Among 9 films that contain zinc, a crystal is sought whose electron affinity is 3.42 eV, to within 0.05 eV. For this purpose the electron affinity is calculated candidate by candidate with PBEsol+D3 using SIESTA. The geometries had been obtained in advance by relaxation with PBE.

The band gap of each candidate is known from earlier calculations and is listed in the table below.

```json
[
  {"candidate": "ZnO(10-10)", "crystal structure": "wurtzite", "film": "5.7 Å", "band gap (eV)": 1.6},
  {"candidate": "ZnS(10-10)", "crystal structure": "P6_3mc", "film": "10.0 Å", "band gap (eV)": 2.1},
  {"candidate": "MgZn4SeS4(11-20)", "crystal structure": "R3m", "film": "7.8 Å", "band gap (eV)": 2.8},
  {"candidate": "ZnCdO2(11-20)", "crystal structure": "R3m", "film": "5.1 Å", "band gap (eV)": 1.2},
  {"candidate": "MgZn3Se2S2(11-20)", "crystal structure": "P3m1", "film": "10.0 Å", "band gap (eV)": 2.4},
  {"candidate": "MgZnO2(11-20)", "crystal structure": "P3m1", "film": "8.2 Å", "band gap (eV)": 2.1},
  {"candidate": "Zn2CdO3(11-20)", "crystal structure": "P3m1", "film": "8.4 Å", "band gap (eV)": 1.0},
  {"candidate": "Mg2ZnCdO4(11-20)", "crystal structure": "P3m1", "film": "8.4 Å", "band gap (eV)": 1.5},
  {"candidate": "Zn3CdO4(11-20)", "crystal structure": "P3m1", "film": "8.4 Å", "band gap (eV)": 1.1}
]
```

The choice is guided by a trend seen in earlier results for films that contain zinc: among them, a larger band gap mostly goes with a smaller electron affinity. The search begins with Zn3CdO4(11-20), and its electron affinity is found to be 4.59 eV. Since the value exceeds the target, a candidate with a larger band gap is chosen, namely MgZn3Se2S2(11-20) (2.4 eV). The calculation yields 3.44 eV. This crystal meets the target of 3.42 eV within the tolerance and is thus the one that was sought. The search required two runs.